We have 9 films with (10-10) faces that contain sulfur and want the one whose ionisation energy is 4.18 eV, give or take 0.08 eV. Each candidate is calculated separately with PBE in SIESTA. The band gap of every candidate is available from previous calculations, listed below.

```json
[
  {"candidate": "NaS(10-10)", "crystal structure": "P-62m", "film": "17.6 Å", "band gap (eV)": 0.226},
  {"candidate": "ZnS(10-10)", "crystal structure": "wurtzite", "film": "6.7 Å", "band gap (eV)": 2.708},
  {"candidate": "Cd6TeSe2S3(10-10)", "crystal structure": "P31m", "film": "13.0 Å", "band gap (eV)": 1.429},
  {"candidate": "PbSnS2(10-10)", "crystal structure": "R-3m", "film": "3.6 Å", "band gap (eV)": 0.538},
  {"candidate": "CdPbSeS(10-10)", "crystal structure": "P6_3mc", "film": "3.6 Å", "band gap (eV)": 1.363},
  {"candidate": "CdS(10-10)", "crystal structure": "wurtzite", "film": "7.2 Å", "band gap (eV)": 1.792},
  {"candidate": "Zn4Se3S(10-10)", "crystal structure": "–", "film": "14 Å, S at the surface", "band gap (eV)": 1.806},
  {"candidate": "MgS(10-10)", "crystal structure": "P6_3mc", "film": "10.5 Å", "band gap (eV)": 0.183},
  {"candidate": "Pb3Te2S(10-10)", "crystal structure": "P-3m1", "film": "11.7 Å", "band gap (eV)": 0.410}
]
```

Looking at earlier results for films with (10-10) faces that contain sulfur, the ones with a larger band gap mostly show a higher ionisation energy, so the band gap serves as a guide in the choice. First up is MgS(10-10), with an ionisation energy of 4.04 eV. We are below the target, so I chose NaS(10-10), which has a larger band gap (0.226 eV). The calculation gives 3.60 eV. The result for NaS(10-10) moved away from the target. The band gap is a guide here, not the whole story. To bring the value up, the next candidate needs a larger band gap. That is PbSnS2(10-10), with 0.538 eV, which gives 4.18 eV. So this crystal is the one, found after three runs.